Finding a chosen band gap among crystals that contain aluminium

The aim is to find, among 9 crystals that contain aluminium, a crystal whose band gap is 2.49 eV, to within 0.10 eV. Candidates are calculated one after the other using rev-vdW-DF2 in CP2K. The structures used here come from an earlier relaxation with r2SCAN.

For every candidate, the mean atomic mass is known in advance. Here it is:

\begin{tabular}{lrr}
\hline
candidate & structure & mean atomic mass (u) \\
\hline
Nb3Al2W3 & R32 & 110.5 \\
Sr2AlBiO6 & Fm-3m & 50.7 \\
Sr2TaAlO6 & P4/mmm & 47.9 \\
GaAlN2 & Cm & 31.2 \\
YAlN2 & C2/m & 36.0 \\
Al4CuRu & I422 & 45.4 \\
MgAlPt2 & P2\_1 & 110.4 \\
AlInTl2Se4 & I-42m & 108.3 \\
Al2GaInO6 & Cm & 33.5 \\
\hline
\end{tabular}

Among crystals that contain aluminium, a higher mean atomic mass has mostly gone with a smaller band gap in earlier results. That is a useful guide for picking the next candidate. The first candidate is Al4CuRu, and its band gap comes out as 0.00 eV. The value falls short, so the search turns to GaAlN2, whose mean atomic mass is lower at 31.2 u. Its result is 2.93 eV. A linear estimate based on the last two results gives a mean atomic mass of about 33.3 u. Since Al2GaInO6 is nearest among those left, at 33.5 u, it is calculated next and gives 2.46 eV. This is the crystal that was being looked for, so the search ends here.